Which pressure brings CdAs2O6 (P-31m) to the target c-axis lattice thermal conductivity at 300 K?

Here we search for the pressure at which the c-axis lattice thermal conductivity at 300 K of CdAs2O6 (P-31m) equals 8.83 W/(m K) to within 0.20 W/(m K), using PBEsol in Quantum ESPRESSO 7.5. We can only run the calculation at 0, 1.5, 3 and 6 GPa.

We start at 0 GPa, which gives 5.33 W/(m K). A first run at the outermost setting gave a value that was too low. The only way to go from there is toward the other end, so we tried 1.5 GPa next and got 6.17 W/(m K).

Drawing a straight line through the last two results puts the target at about 6.3 GPa. We run at 6 GPa, the closest setting available, and get 8.73 W/(m K). That falls within the tolerance, which finishes the search after three runs.